For Hf3Ge3N8 (P-6), the biaxial strain in the (0001) plane is sought at which the volume per atom comes to 14.157 Å³, with a tolerance of 0.040 Å³. The runs are PBEsol calculations performed in Quantum ESPRESSO 7.5. Runs can be performed at -2, -1, 0, +1 and +2 % and at no other settings.

The initial run is made at +2 % and yields 14.996 Å³. The current value is too high. It is known that stretching a crystal usually gives it more volume. The search therefore moves to 0 %, which yields 14.587 Å³.

Linear estimation from the last two results places the target near −2.1 %. The closest setting available is −2 %, where the value is 14.175 Å³. With this result inside the tolerance, the search ends.